This section looks for a mean nearest-neighbour distance of 2.5333 Å among 13 crystals that contain lithium, with a tolerance of 0.0300 Å. Calculations use SevenNet-0+D3(BJ) in SevenNet and are done one by one. The mean atomic mass of each candidate is already known. It is listed below.

| candidate | mean atomic mass (u) |
|---|---|
| KLiS2 (P3m1) | 27.5 |
| LiAlBr4 (Cmmm) | 58.9 |
| LiGaBr4 (Cmmm) | 66.0 |
| KLiBi2O6 (R3) | 56.0 |
| Li3AsO4 (Pnma) | 20.0 |
| LiNbO3 (R-3c) | 29.6 |
| LiTa2AuO6 (R3) | 66.2 |
| Li3PS4 (I-42m) | 22.5 |
| LiNbS3 (R3c) | 39.2 |
| Li2TaNbO6 (R3) | 38.4 |
| LiNbSb2O6 (P4mm) | 43.9 |
| Li6PBrO5 (F-43m) | 17.9 |
| LiInBr4 (Cmmm) | 73.6 |

The choice is guided by earlier results for crystals that contain lithium. In these, the mean nearest-neighbour distance is mostly larger where the mean atomic mass is higher.

First candidate: LiAlBr4. Result: 2.4997 Å. The value is below the target, so we pick a higher mean atomic mass. LiGaBr4 has 66.0 u and gives 2.5424 Å. That is within the tolerance, so this crystal is the one sought. The search took two runs.